For TiCoGe (P-62m), the density is to reach 6.557 g/cm³, within 0.090 g/cm³. The share of Ge replaced by Si needed for this is found with PBE calculations in Quantum ESPRESSO. Runs are available only at 0, 33.3, 66.7 and 100 %.

At 0 %, the first run gives 7.208 g/cm³. Too high a result at the end of the range leaves only one direction open. The first run gave such a result. The next run therefore uses 66.7 %. It yields 6.271 g/cm³. A linear estimate from the last two runs puts the target near 46 %. The closest available setting is 33.3 %, which gives 6.740 g/cm³. The best available setting is 33.3 %, with 6.740 g/cm³. It is not within the tolerance of the target, 6.557 g/cm³. The target falls between the results of the neighbouring settings 33.3 % and 66.7 %. Interpolating linearly between them gives about 46 %.